The target is a volume per atom of 25.525 Å³ for Se (P3_121), within 0.080 Å³. We calculate with PBE+D3(BJ) in VASP 6.6.1 to locate the biaxial strain in the (0001) plane that gives it. Runs are available at 0, +1.5, +3 and +4.5 % and at no other setting.

At 0 %, the first calculation yields 24.442 Å³. With the value too low, the study turns to the side that the physics favours, because stretching a crystal usually gives it more volume. It runs +1.5 % and obtains 24.981 Å³. A straight line through the last two runs reaches the target at about +3.0 %. The nearest available setting, +3 %, gives 25.534 Å³. The value is close enough to the target, so the search concludes after three runs.